A target volume per atom among crystals of two elements

Question: which of 13 crystals of two elements has a volume per atom of 15.63 Å³, within 0.40 Å³? We calculate the volume per atom with LDA in the unnamed code, one candidate at a time. The table lists the known mean atomic mass of each candidate.

| candidate | structure | mean atomic mass (u) |
|---|---|---|
| CoGe | NiAs type | 65.78 |
| Ga2O3 | C2/m | 37.49 |
| LaZn2 | P6/mmm | 89.89 |
| NbO2 | Pa-3 | 41.63 |
| Ti2Ag | I4/mmm | 67.87 |
| AlFe7 | I4/mmm | 52.24 |
| Os3Ge | P6_3/mmc | 160.83 |
| ScRh | CsCl type | 73.93 |
| WN | wurtzite | 98.92 |
| NbB | rock salt | 51.86 |
| PtTe2 | Fd-3m | 150.09 |
| WC | WC type | 97.93 |
| CuAu | P4/mmm | 130.26 |

For crystals of two elements, earlier results point one way: a higher mean atomic mass mostly comes with a larger volume per atom. The choice of candidate follows this. PtTe2 first. Its volume per atom is 27.62 Å³. Since that is too high, we pick a crystal with a lower mean atomic mass, namely AlFe7 at 52.24 u. It gives 10.56 Å³. Join the last two results with a straight line and the target falls at a mean atomic mass near 81.32 u. We take ScRh, with 73.93 u, and get 15.68 Å³. This crystal meets the condition, and the search ends here.